Question: which biaxial strain in the (001) plane gives Ge2N2O (Cmc2_1) a minimum direct gap of 2.846 eV, to within 0.010 eV? Runs with VASP 6.6.1 at the PBEsol level settle it. Runs are available only at -0.5, 0, +0.5 and +1 %.

First result: 2.930 eV, at 0 %.

That is too high, and one run does not show which way to go, so a second run follows at +0.5 %. It gives 2.853 eV. That is within tolerance, so no further run is needed. The search took two runs.